## Finding the pressure at which CuAsBr4 (C2/m) reaches a set lattice parameter a

Goal: a lattice parameter a of 12.06 Å for CuAsBr4 (C2/m), within 0.02 Å, by adjusting the pressure. All runs use PBE+D3(BJ) in the unnamed plane-wave code. Calculations can be run at 0, 0.5, 1 and 1.5 GPa, but not at values in between or beyond these.

Starting at 0 GPa, I get 12.44 Å. So far the result has been too high. Pressure usually shortens the lattice parameters, which is why I chose 1 GPa for the next run. The result was 12.15 Å. From the last two runs, a linear estimate gives roughly 1.31 GPa. I use 1.5 GPa, as close as the settings allow, and get 12.06 Å. That is within the tolerance, so the search stops here.